How to tune the band gap of ZnS (zinc blende) through the shear strain between [110] and [001]

At which shear strain between [110] and [001] does the band gap of ZnS (zinc blende) reach 3.296 eV? We allow a tolerance of 0.008 eV and find the answer with HSE06@PBE calculations in GPAW 26.7.0. The atomic positions and cell shapes come from an earlier relaxation with PBEsol. It helps to know from the start that runs are possible only at 0, +1.5, +3 and +4.5 % and at no setting in between.

The search starts at +4.5 %, where the result is 3.235 eV. A value that is too low at an extreme setting narrows the search a good deal: only the settings on one side are left. Following this, we move on to +1.5 %. The calculation gives 3.353 eV. The last two runs define a straight line, and that line reaches the target near +2.9 %. The closest setting on offer is +3 %. It gives 3.297 eV. We have reached 3.296 eV within the tolerance, and the search ends here.